## ScNbO4 (Cmmm): reaching a target density by varying the strain along [010] under uniaxial stress

The aim is a density of 4.59 g/cm³ for ScNbO4 (Cmmm), within 0.01 g/cm³, by changing the strain along [010] under uniaxial stress. Each setting was calculated with PET-OMat-S, using UPET. Since the calculations can only be done at -1.5, 0, +1.5 and +3 %, the question really comes down to which of these settings gets closest.

At 0 %, the starting point, the result is 4.54 g/cm³. The current result is too low, and stretching a crystal usually lowers its density. Putting those two together, the next setting to try was −1.5 %. It gave 4.59 g/cm³. This is close enough to the target of 4.59 g/cm³, and the search ends after two runs.